**Which of the crystals that contain aluminium has the wanted effective hole mass**

Which of 10 crystals that contain aluminium has an effective hole mass of 0.331 mₑ, within 0.040 mₑ? To find out, I calculated the effective hole mass with PBE in GPAW 26.7.0 for one candidate after another. Before these calculations, the crystal structures were relaxed with PBEsol. Each candidate's band gap is known from earlier calculations and is given in the following table.

```json
[
  {"candidate": "Al4GaAsP4", "structure": "I-4", "band gap (eV)": 1.560},
  {"candidate": "AlGaInAs3", "structure": "Cm", "band gap (eV)": 0.622},
  {"candidate": "Al3GaInBP6", "structure": "Cm", "band gap (eV)": 0.534},
  {"candidate": "AlGaInAs3", "structure": "Imm2", "band gap (eV)": 0.551},
  {"candidate": "LuAlGa2O6", "structure": "R3", "band gap (eV)": 3.242},
  {"candidate": "BaTiAl2O6", "structure": "R32", "band gap (eV)": 1.586},
  {"candidate": "AlGaInP3", "structure": "Cm", "band gap (eV)": 1.551},
  {"candidate": "Al4Bi2SbP", "structure": "I-42m", "band gap (eV)": 0.645},
  {"candidate": "AlGaTlP3", "structure": "Imm2", "band gap (eV)": 0.950},
  {"candidate": "AlGaInSb3", "structure": "Cm", "band gap (eV)": 0.353}
]
```

Earlier results show that, among crystals that contain aluminium, a larger band gap mostly goes with a larger effective hole mass. This guided which candidate I tried next. I started with AlGaInP3, whose effective hole mass came out as 0.254 mₑ. To bring the value up, I turned to a crystal with a larger band gap. That was BaTiAl2O6, at 1.586 eV, which gave 1.000 mₑ. Since the result was too high, the next candidate needed a smaller band gap. I chose Al4GaAsP4, with 1.560 eV, and got 0.305 mₑ. That matches the target of 0.331 mₑ within the tolerance, which makes this crystal the one sought. The search took three runs.